The question is at which strain along [11-20] under uniaxial stress the band gap of LiNbO2 (P6_3/mmc) reaches 1.684 eV, within 0.010 eV. I answered it with MS0 calculations in VASP 6.6.1. Keep in mind that runs are only possible at -3, -2, -1 and 0 %, so the answer has to be one of those settings.

Starting at 0 %, the result is 1.890 eV.

That first value was too high, and because it came from the setting at the edge of the range, there's just one direction left to try. −2 % came next and gave 1.752 eV.

A straight line through the last two runs hits the target at about −3.0 %. The nearest setting available is −3 %, which gives 1.689 eV.

That sits within the tolerance of the target, so no further runs are needed. Total: three runs.

All of the runs mentioned so far are collected here, oldest first:

```
strain (%)  band gap (eV)
0                   1.890
−2                  1.752
−3                  1.689
```